**Screening films that contain silicon for a given density of states near the Fermi level**

The aim here is to find, among 8 films that contain silicon, one with a density of states near the Fermi level of 0.629 states/eV per atom to within 0.020 states/eV per atom. Each candidate is calculated in turn using PBEsol in VASP. Earlier calculations give the mean nearest-neighbour distance of each candidate, as listed below.

```
candidate        crystal structure                     film  mean nearest-neighbour distance (Å)
NiSi(010)                     Pmmn                    9.8 Å                               2.3104
Pt4Si2GeSn(100)                  –   7 Å, Sn at the surface                               2.4289
LaNiSi2(001)                  Cmcm                    6.1 Å                               2.5082
BaPtSi(001)                      –  10 Å, Pt at the surface                               2.5932
Ni2PdPtSi4(010)                  –  12 Å, Pt at the surface                               2.3190
CsFe2SiAs(100)                I4mm                    7.3 Å                               2.5446
NiPtSi2(100)                Pmn2_1                    5.2 Å                               2.2885
Si5Ge3C2(100)                I-4m2                    3.6 Å                               2.1345
```

The choice is guided by earlier results for films that contain silicon: those whose mean nearest-neighbour distance is larger mostly have a density of states near the Fermi level that is higher.

1. Starting with NiSi(010), the calculation gives 0.362 states/eV per atom.
2. The value falls short, so we move to LaNiSi2(001), with a larger mean nearest-neighbour distance of 2.5082 Å, and obtain 0.742 states/eV per atom.
3. A linear estimate from the last two results points to a mean nearest-neighbour distance near 2.4494 Å. The nearest remaining candidate is Pt4Si2GeSn(100), at 2.4289 Å, which yields 0.386 states/eV per atom.

The search ended without a match. Going by the results so far and the rule that guided the search, the wanted crystal should have a mean nearest-neighbour distance between 2.4289 Å and 2.5082 Å, but none of the untried candidates falls in that range. The closest result was that of LaNiSi2(001), at 0.742 states/eV per atom.